# Searching crystals of space group C2/m for a target minimum direct gap

In this example we had 15 crystals of space group C2/m and wanted to find one with a minimum direct gap of 1.0 eV, within 0.2 eV. We calculated the minimum direct gap with GLLB-SC in GPAW 26.7.0, one candidate at a time. The structures used here came from an earlier relaxation with r2SCAN.

We already had the mean atomic mass of all candidates, as shown in the table below.

```
candidate    mean atomic mass (u)
HfTiGe2O8                      42
Si4Sn                          46
ZnH8Br2N4                      19
SiGe3O8                        31
Si3SnO8                        28
Si                             28
Ga3AlN4                        37
Mg3Zn2Cd3S8                    50
Ti4Pb2O9F2                     46
TiSi3O8                        22
Ge3SnTe4                      106
Cd2HgC3N6                      45
Ga4GeO8                        37
Na3In2CoO6                     38
NaSbS2                         52
```

We used a trend seen in earlier results for crystals of space group C2/m: those with a higher mean atomic mass mostly had a smaller minimum direct gap. This guided which candidate we picked. We started with Ga4GeO8. Its minimum direct gap was 4.6 eV. Too high. We moved to a crystal with a higher mean atomic mass and chose Mg3Zn2Cd3S8, at 50 u. Its result was 2.0 eV. From a linear estimate through the last two points, the target lay near a mean atomic mass of 55 u. The nearest candidate left was NaSbS2, with 52 u. Its result was 1.0 eV. That was close enough, and we had found the crystal we were after.